Al3AsP2 (P-3m1): finding the right biaxial strain in the (0001) plane for a target density

Looking for the biaxial strain in the (0001) plane that puts the density of Al3AsP2 (P-3m1) at 3.578 g/cm³ to within 0.006 g/cm³, using r2SCAN calculations in GPAW 26.7.0. The available settings are limited to 0, +1, +2 and +3 %, and the answer must be sought among these.

At +3 % the first run comes out at 3.451 g/cm³. The value so far is too low. Since stretching a crystal usually lowers its density, the next run uses +1 %, which gives 3.536 g/cm³. A straight line through the last two runs hits the target at about 0.0 %. The nearest available setting is 0 %, which gives 3.580 g/cm³. Close enough to 3.578 g/cm³, so we're done.